**Search over strain along [110] under uniaxial stress for a wanted volume per atom of TaO2F (P4/mmm)**

The question addressed is which strain along [110] under uniaxial stress gives TaO2F (P4/mmm) a volume per atom of 15.069 Å³ to within 0.007 Å³. The answer comes from a series of PET-OMAD-S calculations in UPET. No runs can be made between the listed settings, which are -1.5, -0.75, 0, +0.75 and +1.5 %.

The initial run is made at +1.5 % and returns 15.215 Å³. It is known that stretching a crystal usually gives it more volume. With the value so far too high, the workflow continues on the side this indicates and calculates +0.75 %, which yields 15.180 Å³. A straight line through the last two runs reaches the target at about -1.63 %. The nearest available setting is -1.5 %, which gives 15.074 Å³. This result lies within the tolerance around the target of 15.069 Å³, so the search stops here after three runs.